This search looks for an ionisation energy of 5.987 eV, within 0.070 eV, among 10 films with (001) faces that contain sulfur. Each candidate is calculated in turn with PBEsol in VASP.

Known values of the mean nearest-neighbour distance, from earlier calculations, are listed for each candidate in the table.

```
candidate       crystal structure                     film  mean nearest-neighbour distance (Å)
Na3PS4(001)                     –   14 Å, S at the surface                               2.3417
RbSO2F(001)                P2_1/m                    6.8 Å                               1.8258
SnS2(001)                   Fd-3m                   10.4 Å                               2.5213
MgSnS2(001)                     –  10 Å, Sn at the surface                               2.5791
SnSO(001)                   P2_13                    8.6 Å                               2.1404
Na2S(001)                    Pnma                    8.3 Å                               2.6825
CaS(001)                rock salt                   14.1 Å                               2.7943
MgS(001)                rock salt                    7.8 Å                               2.5417
Ir2SbAsS2(001)               P2_1                   17.7 Å                               2.3761
La2SO6(001)                  C2/c                   15.9 Å                               1.8550
```

In earlier results for films with (001) faces that contain sulfur, a larger mean nearest-neighbour distance usually accompanies a lower ionisation energy. Candidates are chosen with this in mind.

CaS(001) is calculated first. The result is 4.851 eV. The result undershoots. A smaller mean nearest-neighbour distance should help, so we take Na3PS4(001) (2.3417 Å). It returns 5.737 eV. By a linear estimate, the target corresponds to a mean nearest-neighbour distance of about 2.2140 Å. SnSO(001), at 2.1404 Å, is the nearest remaining choice. It yields 6.009 eV. This crystal is therefore the one sought, and the search ends.